This search seeks the strain along [11-20] under uniaxial stress for which the density of Ta3Nb3V2N8 (P3m1) equals 10.541 g/cm³ within 0.010 g/cm³. All runs are r2SCAN calculations in VASP 6.6.1. Only the settings -3, -2, -1 and 0 % are available for calculation.

Run 1 is at 0 % and gives 10.412 g/cm³. The search has so far given a value that is too low. We used the fact that stretching a crystal usually lowers its density to choose the next setting. That setting is −1 %. The result is 10.474 g/cm³. From a straight line through the last two results, the target lies at about −2.1 %. The next run is at −2 % and gives 10.539 g/cm³. The target is met within the tolerance. The search ends with this run.

The runs described above are summarized below in the order in which they were performed.

| strain (%) | density (g/cm³) |
|---|---|
| 0 | 10.412 |
| −1 | 10.474 |
| −2 | 10.539 |